We determine, with r2SCAN calculations in VASP, the biaxial strain in the (001) plane that brings the in-plane stress of NiAs2 (Pnnm) to 3.101 GPa within 0.300 GPa. Calculations are available only at -1.6, -0.8, +0.8 and +1.6 %.

We start at -1.6 %, which gives -3.675 GPa. So far the value is too low. The next setting, -0.8 %, is chosen on the side indicated by the fact that more stretching needs more tensile stress, and it gives -1.756 GPa.

A straight line through the two latest runs meets the target at roughly +1.22 %. The next run is therefore at +1.6 %, the nearest available setting, giving 3.108 GPa. The result lies within the tolerance, so the search stops here.